### Matching a specified minimum direct gap among crystals that contain titanium

The question is which of 10 crystals that contain titanium has a minimum direct gap equal to 5.13 eV to within 0.20 eV. Candidates are calculated one after another with HSE06, using the unnamed code. The formation energy of each candidate, known from earlier calculations, is listed below.

```
candidate	structure	formation energy (eV/atom)
ThZrTiO6	Cm	-3.5812
TiSiO4	F-43m	-3.0442
BaTiAl2O6	R32	-2.7655
CaTiO3	I4/mcm	-3.2669
SrSc2TiO6	P4/mmm	-2.5720
SrTiO3	I4/mcm	-3.2836
BaTiO3	cubic perovskite	-3.2248
TiSiC2	P-4m2	-0.1297
BaTiO3	P4mm	-3.2346
BaTiS3	P4mm	-1.8054
```

Among crystals that contain titanium, a higher formation energy has mostly gone with a smaller minimum direct gap in earlier results. The next candidate is chosen on this basis.

The search begins with BaTiAl2O6, which gives 3.09 eV.

Since the value falls short of the target, the search moves to a lower formation energy. ThZrTiO6, at -3.5812 eV/atom, gives 5.12 eV.

The search is complete: the crystal sought has been identified after two runs.